This section searches 9 crystals that contain gallium for one with a bulk modulus of 195.1 GPa, within 7.0 GPa, calculating one candidate at a time with r2SCAN+D4 in the unnamed code.

Earlier calculations give the following values of formation energy for the candidates.

| candidate | structure | formation energy (eV/atom) |
|---|---|---|
| Al2GaInO6 | R3 | -2.627 |
| Ga4AsP3 | Amm2 | -0.498 |
| Ga2TeSe | P-6m2 | -0.519 |
| AlGaS3 | R3c | -1.013 |
| GaIn2Sb2As | P3m1 | -0.244 |
| GaIn2Sb2P | P3m1 | -0.221 |
| Ga4TeSe2S | P3m1 | -0.611 |
| AlGaTeSe | P3m1 | -0.569 |
| LuGaO3 | R-3 | -2.941 |

Earlier results for crystals that contain gallium show that those with a higher formation energy mostly have a lower bulk modulus. This guides the choice of candidates.

A first calculation, for GaIn2Sb2P, yields a bulk modulus of 54.4 GPa. Since the result is too low, the next candidate has a lower formation energy. LuGaO3, with -2.941 eV/atom, gives 195.2 GPa. That is close enough to 195.1 GPa, so the search stops after two runs.